Pressure required for a given Drude plasma energy of NiSi2 (fluorite)

The pressure is sought at which NiSi2 (fluorite) has a Drude plasma energy of 5.335 eV, with a tolerance of 0.010 eV. Calculations with PBEsol in the unnamed plane-wave code decide the question. Only the settings 0, 5, 10, 15 and 20 GPa can be computed.

Starting at 20 GPa, the result is 5.309 eV. With 10 GPa, the next run gives 5.370 eV. This setting was chosen because the first run, made at the outermost available setting, gave a value below the target, which leaves settings on one side only.

Assuming a straight line through the last two results, the target lies near 15.7 GPa. The run is made at the closest available setting, 15 GPa, and gives 5.357 eV. No available setting meets the tolerance. The target 5.335 eV lies between the results for 15 GPa and 20 GPa, which are neighbouring settings, but neither result is close enough. The closer of the two is 15 GPa, with 5.357 eV. Linear interpolation between the two results reaches the target at about 17.3 GPa.

The runs are summarized in the following table, in chronological order.

| pressure (GPa) | Drude plasma energy (eV) |
|---|---|
| 20 | 5.309 |
| 10 | 5.370 |
| 15 | 5.357 |